**Finding a target density among crystals of three elements**

Which of these 11 crystals of three elements reaches a density of 4.2 g/cm³, to within 0.1 g/cm³? Candidates were calculated one by one, PBE+D3(BJ) in GPAW.

Known beforehand for each candidate is its mean atomic mass:

\begin{tabular}{lrr}
\hline
candidate & structure & mean atomic mass (u) \\
\hline
AlInP2 & Pmn2\_1 & 50.9 \\
GeSnAs2 & R3m & 85.3 \\
MoTeSe & Pmn2\_1 & 100.8 \\
W3MoS8 & Pmm2 & 75.3 \\
Zn2HgTe3 & P6\_3mc & 119.0 \\
MoTeS & Cm & 85.2 \\
AlCuTe2 & I-42d & 86.4 \\
HfTi3S8 & P-3m1 & 48.2 \\
ZnSnO2 & Pmm2 & 54.0 \\
AlB3P4 & Imm2 & 22.9 \\
VSbTe4 & P-6m2 & 113.9 \\
\hline
\end{tabular}

The choice is guided by earlier results for crystals of three elements, where a higher mean atomic mass mostly came with a higher density.

I started with ZnSnO2. Result: 5.5 g/cm³. Above target, so the next candidate has a lower mean atomic mass: AlB3P4 at 22.9 u. It gives 2.2 g/cm³. From a straight-line estimate the target should lie at a mean atomic mass of about 41.7 u. Next is HfTi3S8 (48.2 u), giving 4.2 g/cm³. This crystal meets the target within the tolerance. Total: three runs.